Finding the right pressure for a chosen phonon-limited electron mobility at 300 K in BN (R3m)

We look for the pressure that gives BN (R3m) a phonon-limited electron mobility at 300 K of 293.15 cm²/(V s), within 2.00 cm²/(V s). Each run is an r2SCAN+rVV10 calculation in VASP. The mobility also draws on other calculations: HSE06 bands from VASP, and GGA electron–phonon couplings from Quantum ESPRESSO. Runs were possible at a fixed set of settings only. These were 0, 1.5, 3 and 4.5 GPa.

We start at 4.5 GPa. The result is 297.77 cm²/(V s). With 1.5 GPa, the value is 285.27 cm²/(V s). This setting comes next because the first run, at one end of the range, gave a value that was too high. Only one side was left to try. A straight line through the last two runs hits the target at about 3.4 GPa. The nearest available setting is 3 GPa. It gives 293.24 cm²/(V s). This is close enough to the target of 293.15 cm²/(V s). The search stops after three runs.